### Which of the crystals that contain lutetium has the wanted formation energy?

The task is to find, among 9 crystals that contain lutetium, a crystal whose formation energy is −1.1075 eV/atom. A deviation of 0.0800 eV/atom is allowed. The calculations use MACE-MPA-0 in MACE, one crystal after another. We already know the mean nearest-neighbour distance of every candidate from earlier calculations. The values are as follows.

\begin{tabular}{lrr}
\hline
candidate & structure & mean nearest-neighbour distance (Å) \\
\hline
Lu2YAlO6 & I4/m & 2.00 \\
LuTlTeSe & R3m & 3.04 \\
LuGaAg2O4 & P-1 & 2.07 \\
LiLu4AlTe8 & F-43m & 2.80 \\
LuScAl2O6 & P3m1 & 1.91 \\
Lu2Si2O7 & Fd-3m & 1.89 \\
RbLuAsI & R3m & 3.06 \\
LuYSc2O6 & P4/mmm & 2.16 \\
K2LaLuS4 & C2/m & 2.87 \\
\hline
\end{tabular}

Among crystals that contain lutetium, a larger mean nearest-neighbour distance mostly goes with a higher formation energy. This is known from earlier results, and it guides our choice.

We start with Lu2YAlO6. The result is −3.2770 eV/atom. We are too low. A crystal with a larger mean nearest-neighbour distance should help. RbLuAsI has 3.06 Å and gives −1.1534 eV/atom. The search ends here, since this crystal is the one we looked for.